For AlInAs2 (P-4m2), the goal is a band gap of 0.718 eV within 0.005 eV, and the biaxial strain in the (001) plane that gives it is sought through LDA calculations in CP2K 2026.2. Runs are possible at -2.4, -1.2, 0, +1.2 and +2.4 % only, so the answer has to be one of these settings.

Starting at +1.2 %, the calculation gives 0.659 eV. A second run at +2.4 % is needed, because the value is too low and one point alone does not show the direction. It gives 0.624 eV. From a linear estimate through the last two runs, the target lies near -0.8 %, so the next run is at -1.2 %, the closest setting available. It gives 0.715 eV. That result lies close enough to 0.718 eV, so no further run is needed.

In the table below, the runs described so far are listed in the order in which they were carried out.

```
strain (%)	band gap (eV)
1.2	0.659
2.4	0.624
-1.2	0.715
```